## Crystals that contain lanthanum screened by formation energy

We have 12 crystals that contain lanthanum to choose from. We want one with a formation energy of -2.198 eV/atom, give or take 0.100 eV/atom. Each candidate is calculated in turn with PBEsol in VASP.

The table below lists the volume per atom for every candidate, taken from earlier calculations.

| candidate | volume per atom (Å³) |
|---|---|
| LaIn2SbO6 (R32) | 13.736 |
| Cs3LaBr6 (Fm-3m) | 48.504 |
| LaIn4Bi3O12 (Pm) | 13.740 |
| La2Hg (P6_3/mmc) | 29.780 |
| NaLaO2 (I4_1/amd) | 16.140 |
| LaCe7 (Fm-3m) | 24.612 |
| LaScO3 (cubic perovskite) | 13.078 |
| La2TiAlSe6 (P4/mmm) | 23.367 |
| La2ScTiO6 (P4/mmm) | 12.505 |
| LaMg2Al3 (P6/mmm) | 21.499 |
| LaCrTeO6 (P-31c) | 13.252 |
| La2CCl (R-3m) | 22.656 |

Among crystals that contain lanthanum, a larger volume per atom mostly goes with a higher formation energy, according to earlier results. That helps us pick the next candidate. First candidate: La2Hg. Its formation energy is -0.348 eV/atom. The result is too high. We move to a smaller volume per atom and take LaCrTeO6 (13.252 Å³). It gives -2.173 eV/atom. That is close enough to -2.198 eV/atom. This crystal is the one we wanted.